**Search among crystals that contain germanium for a given maximum lasting d-shell moment**

To find which of 10 crystals that contain germanium has a maximum lasting d-shell moment of 0.094 μB within 0.010 μB, I calculated the candidates one by one using w2dynamics 1.1.5 on the bands of Quantum ESPRESSO 7.5 at the PBEsol+DMFT level. Before these calculations, I relaxed the crystal structures with r2SCAN. DMFT describes the paramagnet at 600 K.

For each candidate, the maximum instantaneous d-shell moment was already available from earlier calculations. These values are as follows.

```
candidate,max. instantaneous moment of a d shell (μB)
ZrTiGe (P-62m),1.636
AlNi4Ge3 (Im-3m),0.945
TaRuGe (P-6m2),1.478
Mn3CdGe2 (P6/mmm),3.153
GaNi4Ge3 (Im-3m),0.957
TaV2Ge6 (C222),1.917
Ga2Co3Ge2 (Immm),1.373
AlCo2SiGe (P3m1),1.303
NiGe (CsCl type),0.960
CoGe (P2_13),1.360
```

Earlier results for crystals that contain germanium show that those with a larger maximum instantaneous d-shell moment mostly have a larger maximum lasting d-shell moment, and I used this to guide the choice. A first calculation for TaV2Ge6 gave 0.310 μB. To bring the value down, I chose TaRuGe, whose maximum instantaneous d-shell moment is smaller at 1.478 μB. Its result was 0.041 μB. From the last two results, a linear estimate pointed to a maximum instantaneous d-shell moment of about 1.564 μB. Among the remaining candidates, ZrTiGe was closest, with 1.636 μB, and its result was 0.147 μB. I found no crystal that meets the target of 0.094 μB. Judging by the values obtained and by the rule used to choose candidates, the sought crystal would have a maximum instantaneous d-shell moment from 1.478 μB to 1.636 μB. None of the candidates not yet computed lies in this interval. Of those computed, ZrTiGe came closest, with 0.147 μB.